Which of these 8 films with (311) faces has a surface energy of 1.976 J/m², within 0.060 J/m²? I calculate the surface energy one candidate at a time, with PBEsol in VASP. Each candidate's mean nearest-neighbour distance, taken from earlier calculations, is shown below.

| candidate | crystal structure | film | mean nearest-neighbour distance (Å) |
|---|---|---|---|
| Sr(311) | bcc | 8.0 Å | 3.96 |
| CoSi2(311) | fluorite | 6.4 Å | 2.28 |
| Li2Te(311) | antifluorite | 11.8 Å | 2.67 |
| Na2Te(311) | antifluorite | 8.7 Å | 2.93 |
| Pd(311) | fcc | 10.5 Å | 2.68 |
| Mg(311) | fcc | 8.1 Å | 3.08 |
| NiSi2(311) | fluorite | 8.1 Å | 2.29 |
| La(311) | fcc | 10.8 Å | 3.51 |

Among films with (311) faces, a larger mean nearest-neighbour distance has mostly gone with a lower surface energy in earlier results. This guides my choice.

1. I begin with CoSi2(311) and get a surface energy of 2.338 J/m².
2. The result is above the target, so the next pick has a larger mean nearest-neighbour distance. That is Pd(311), with 2.68 Å, and it gives 1.951 J/m².

That is the crystal sought. I needed two runs to find it.